Our target is a density of 6.207 g/cm³, with a tolerance of 0.100 g/cm³, somewhere among 12 crystals that contain germanium. We calculate the candidates one by one with rev-vdW-DF2 in Quantum ESPRESSO. The following table gives the known mean atomic mass of each candidate.

| candidate | mean atomic mass (u) |
|---|---|
| Al2CuGeS5 (P3m1) | 39 |
| Ge2SbAsTe5 (P3m1) | 109 |
| Ge3Bi2Te6 (R3m) | 127 |
| Ge3Cl8 (P2_1/c) | 46 |
| InGe2BiTe5 (P3m1) | 123 |
| GePbS3 (P2_1/c) | 75 |
| GeSn2C (P-6m2) | 81 |
| AlGe2SbS5 (P3m1) | 50 |
| Ta4Ge3Sn4C5 (P3m1) | 92 |
| GeSnSe2S2 (C2/m) | 69 |
| GeBiSbTe4 (P2_1/m) | 131 |
| TiGeO3 (R-3) | 34 |

In earlier results for crystals that contain germanium, the density has mostly been higher where the mean atomic mass is higher, so the mean atomic mass serves as a guide for picking candidates. The first candidate is GePbS3, and its density comes out as 5.019 g/cm³. The target lies above this result, so the search continues with Ge2SbAsTe5, which has a higher mean atomic mass of 109 u. It yields 6.267 g/cm³. Its result is within the tolerance, so the search stops here with this crystal as the answer.